Finding a crystal with a target maximum zone-centre phonon frequency without LO shift among crystals of space group I-4m2

The task is to find a maximum zone-centre phonon frequency without LO shift of 519.50 cm⁻¹, within 30.00 cm⁻¹, among 10 crystals of space group I-4m2. Candidates are calculated one at a time using SevenNet-0 in SevenNet. Earlier calculations already provide the volume per atom for every candidate, listed here.

```json
[
  {"candidate": "GeBi2Te4", "volume per atom (Å³)": 34.48},
  {"candidate": "ErAlP2O8", "volume per atom (Å³)": 10.74},
  {"candidate": "Ga5SbP4", "volume per atom (Å³)": 22.21},
  {"candidate": "Li2PdPbO4", "volume per atom (Å³)": 11.44},
  {"candidate": "Ce2SiSnO8", "volume per atom (Å³)": 14.26},
  {"candidate": "TiTaO4", "volume per atom (Å³)": 12.62},
  {"candidate": "HfSi2GeO8", "volume per atom (Å³)": 10.36},
  {"candidate": "In3Sb2P", "volume per atom (Å³)": 32.97},
  {"candidate": "SiGeSn2O8", "volume per atom (Å³)": 11.51},
  {"candidate": "HfCoPtSi2", "volume per atom (Å³)": 14.78}
]
```

Among crystals of space group I-4m2, a larger volume per atom has mostly gone with a lower maximum zone-centre phonon frequency without LO shift in earlier results, and the search uses this as a guide.

The first result, for HfSi2GeO8, is 1026.22 cm⁻¹.

The result exceeds the target. We move to a larger volume per atom and take Ga5SbP4 (22.21 Å³), which yields 321.62 cm⁻¹.

This is too low, so the next candidate has a smaller volume per atom: Ce2SiSnO8, with 14.26 Å³. It gives 821.28 cm⁻¹.

To bring the value down, the next candidate has a larger volume per atom. This is HfCoPtSi2 at 14.78 Å³, giving 544.99 cm⁻¹.

The result is close enough to 519.50 cm⁻¹, and this crystal completes the search.